The task is to find out at which biaxial strain in the (001) plane the minimum direct gap of LiZnAs (half-Heusler) equals 0.75 eV, within 0.01 eV, using calculations with PBEsol in VASP 6.6.1. The available settings are -3, -2, -1 and 0 %, and runs can only be done at these values.

At −1 %, the first calculation gives 0.71 eV. That is too low, and one run alone does not tell us which way to go, so we make a second run at −3 %. It gives 0.78 eV.

Following a straight line through the last two runs, the target should be at about −2.1 %. So we try −2 %, the nearest available setting, and get 0.75 eV. That is close enough to the target of 0.75 eV, so the search stops here after three runs.